# Determination of the biaxial strain in the (010) plane that sets the mean nearest-neighbour distance of VWO4 (P2_1/c)

The aim is to find the biaxial strain in the (010) plane at which VWO4 (P2_1/c) has a mean nearest-neighbour distance of 1.989 Å, within 0.001 Å. The mean nearest-neighbour distance is calculated with PET-OMat-S in UPET 0.3.1. Runs are possible only at the following settings: -1.6, -0.8, 0, +0.8 and +1.6 %.

At 0 %, the first calculation yields 1.995 Å. So far the result is too high. It is known that stretching a crystal usually moves its atoms apart. The next setting is therefore -1.6 %, and it yields 1.989 Å. The result matches 1.989 Å within the tolerance. The search ends here.